At what pressure does the lattice parameter a of FeAs (Pnma) reach 5.33 Å, to within 0.01 Å? We answer this with calculations using PBE in VASP. The set of available settings is limited to 0, 5, 10 and 20 GPa.

At 0 GPa, the first calculation gives 5.47 Å. The value so far is too high. Since pressure usually shortens the lattice parameters, the next setting should be 10 GPa, which gives 5.38 Å. A linear estimate from the last two runs puts the target at about 15.6 GPa. The nearest setting we can use is 20 GPa, giving 5.32 Å. As this falls within the tolerance, we stop the search, having made three runs in total.